### A search over crystals that contain hydrogen for a chosen value of Fermi velocity

Our task is to find, among 12 crystals that contain hydrogen, a crystal whose Fermi velocity is 9.32 ×10⁵ m/s, within 0.30 ×10⁵ m/s. Each candidate is calculated in turn with rev-vdW-DF2, using CP2K.

We start from the mean atomic mass of the candidates, known in advance and given in the following table.

```
candidate,structure,mean atomic mass (u)
TiH2,fluorite,17
SiH2Se,P4/mmm,27
LuH2,fluorite,59
SnH,P4_2/mmc,60
ZrH2,fluorite,31
ScH2,fluorite,16
TiH,P4_2/mmc,24
LaH2,fluorite,47
SiH2S,P4/mmm,16
SiTeH2,P4/mmm,39
MoH,P4_2/mmc,48
ZrH,P4_2/mmc,46
```

We let earlier results for crystals that contain hydrogen guide the choice. In those, a higher mean atomic mass mostly came with a higher Fermi velocity.

First we calculate ZrH and find 3.60 ×10⁵ m/s. This is too low, so we turn to a crystal with a higher mean atomic mass: SnH, whose mean atomic mass is 60 u. It gives 9.39 ×10⁵ m/s. This value is within the tolerance, so this crystal is the one we wanted.